Our goal is a crystal with a longitudinal speed of sound of 5.736 km/s, allowing 0.100 km/s either way. There are 13 crystals of space group P3m1 to choose from, and each calculation, done with PBE in VASP, covers one of them. Here is the mean nearest-neighbour distance of each candidate, taken from earlier calculations.

| candidate | mean nearest-neighbour distance (Å) |
|---|---|
| Al2AsP | 2.4121 |
| MgHgTeSe | 2.7194 |
| Si5Ge | 2.3740 |
| ZnCdHgTe3 | 2.7764 |
| Al3SbAsP | 2.4734 |
| ZnCdHgSe3 | 2.5927 |
| ZnCdHgS3 | 2.4655 |
| TaNbGe | 2.6505 |
| Hg3TeSeS | 2.6833 |
| GaAlP2 | 2.3816 |
| AlGa2AsP2 | 2.4007 |
| GdLuO3 | 2.2629 |
| TiAlIr | 2.6742 |

Earlier results for crystals of space group P3m1 show that those with a larger mean nearest-neighbour distance mostly have a lower longitudinal speed of sound. We use this to guide the choice.

Our first calculation is for TaNbGe, and it gives a longitudinal speed of sound of 4.394 km/s. Being below the target, the result points to a smaller mean nearest-neighbour distance. For Al3SbAsP (mean nearest-neighbour distance 2.4734 Å), the calculation gave 5.702 km/s. That matches the target of 5.736 km/s, so the search ends with this crystal.